Using PET-OMAD-S in UPET 0.3.1, we look for the pressure that brings the minimum optical phonon frequency of TaNbP2 (P-6m2) to 185 cm⁻¹, allowing a tolerance of 1 cm⁻¹. It should be kept in mind that the calculations were restricted to 0, 4, 8 and 16 GPa.

A first calculation at 0 GPa gives a value of 175 cm⁻¹. A value that is too low at the very end of the range leaves only one direction open. The search accordingly moves to 4 GPa, where the result is 180 cm⁻¹. Fitting a straight line to the last two results gives an estimate of about 8.0 GPa. The nearest available choice is 8 GPa, where the calculation returns 185 cm⁻¹. This result, 185 cm⁻¹ at 8 GPa, is within the tolerance, so 8 GPa is the answer.